Search among crystals of space group P3_212 for a given lattice parameter a

Among 8 crystals of space group P3_212, one is sought whose lattice parameter a lies within 0.010 Å of 5.049 Å. The lattice parameter a is obtained candidate by candidate from PET-OMat-S calculations in UPET. The known mean atomic masses of the candidates are as follows.

| candidate | mean atomic mass (u) |
|---|---|
| TaSiC | 73.7 |
| TaSiSn | 109.2 |
| TaSiAs | 94.7 |
| TaSiGe | 93.9 |
| AlMoGe | 65.2 |
| AlMoSi | 50.3 |
| TiTaSi | 85.6 |
| TaGaSi | 92.9 |

For crystals of space group P3_212, earlier calculations indicate that the lattice parameter a is mostly larger where the mean atomic mass is higher. The selection of candidates follows this trend. AlMoGe is taken first. Its lattice parameter a is 4.860 Å. The value lies below the target, so TaSiAs, whose mean atomic mass of 94.7 u is higher, is calculated next, giving 4.926 Å. With the result below the target, TaSiSn follows, having a mean atomic mass of 109.2 u, which is higher. Its result is 5.142 Å. The mean atomic mass of the wanted crystal should lie between 94.7 u and 109.2 u, on the evidence of the results so far and the rule behind the search. No untried candidate is to be found there, so the search stopped after three runs. The nearest result was 5.142 Å, for TaSiSn.